The question is which biaxial strain in the (0001) plane gives Si3Ge (R3m) a minimum direct gap of 1.26 eV, within 0.04 eV. Runs at several settings with PBEsol in CP2K 2026.2 answer it. For reference, the available settings are -1.5, 0, +1.5 and +3 %, and no others.

A first run is made at 0 %. The result is 1.04 eV. This is too low. One run does not show which way to go, so a second run is made at −1.5 %. It gives 1.24 eV. With this, the target of 1.26 eV is reached within the tolerance, and no further runs are needed.